Using SevenNet with SevenNet-l3i5+D3(BJ), we calculate the shear modulus of 13 crystals that contain indium one at a time until one comes within 4.00 GPa of 21.02 GPa.

For reference, the following table lists the formation energy of each candidate, taken from earlier calculations.

| candidate | structure | formation energy (eV/atom) |
|---|---|---|
| Al3InO6 | R3 | −2.6867 |
| AlInO3 | R32 | −2.2864 |
| ScInO3 | R3c | −2.6076 |
| YInH6O6 | P-6 | −1.5622 |
| ScGaIn4N6 | P3 | −0.3906 |
| GaInS2 | P-6m2 | −0.6423 |
| In6Te2Se3S | Cm | −0.4268 |
| ScGaInN3 | Pc | −0.7448 |
| ScInN2 | C2/m | −0.9555 |
| ScZnInO4 | R3m | −2.2305 |
| Al2GaIn3Sb6 | Cm | −0.0495 |
| Be2InN2Cl | P-6m2 | −0.5015 |
| Ga3In5Te3Se5 | Cm | −0.4039 |

For crystals that contain indium, a higher formation energy has mostly gone along with a lower shear modulus in earlier results. That trend guides which candidate to try.

Our first calculation, for AlInO3, yields 87.34 GPa. Too high, so a higher formation energy is called for. The next choice is GaInS2, at −0.6423 eV/atom, and it yields 12.86 GPa. From a linear estimate based on the last two results, the target lies at a formation energy of about −0.8224 eV/atom. Among those left, ScGaInN3 is nearest (−0.7448 eV/atom) and gives 52.52 GPa. No untried candidate has a formation energy between −0.7448 eV/atom and −0.6423 eV/atom, which is where the results so far and the search rule place the wanted crystal. The search therefore ends here without a hit, with GaInS2 closest at 12.86 GPa.